The aim is to find the biaxial strain in the (010) plane that brings the density of LiGaAsCl (I2_12_12_1) to 3.295 g/cm³, to within 0.008 g/cm³. Each run is a calculation with PBE in GPAW 26.7.0. Calculations are available only at -2, -1, 0, +1 and +2 %.

A first run at −1 % yields 3.331 g/cm³. So far the value is too high. It is known that stretching a crystal usually lowers its density, and this points to +1 % as the next setting. The calculation there gives 3.252 g/cm³. By a linear estimate from the last two runs, the target lies at about −0.1 %. The closest setting that can be used is 0 %, and it gives 3.290 g/cm³. That is close enough to the target of 3.295 g/cm³, and the search stops here.